Target for this series: a lattice parameter c of 5.1743 Å for ScTaO4 (Cmc2_1), within 0.0070 Å, by adjusting the pressure. Calculations are done with MACE-MPA-0+D3(BJ) in MACE. No settings other than 0, 3, 6 and 12 GPa could be computed in this series.

The series began at 0 GPa, with a result of 5.1939 Å. The present result is too high, and because pressure usually shortens the lattice parameters, the appropriate side of the range is clear. The next run, at 6 GPa, returned 5.1256 Å. A straight line through the last two runs reaches the target at about 1.7 GPa. The nearest available setting, 3 GPa, gave 5.1588 Å. No available setting gives a result within the tolerance. The two settings on either side of the target of 5.1743 Å are 0 GPa and 3 GPa, and the closer of them is 3 GPa, which gave 5.1588 Å. Linear interpolation between their results indicates a setting of about 1.7 GPa.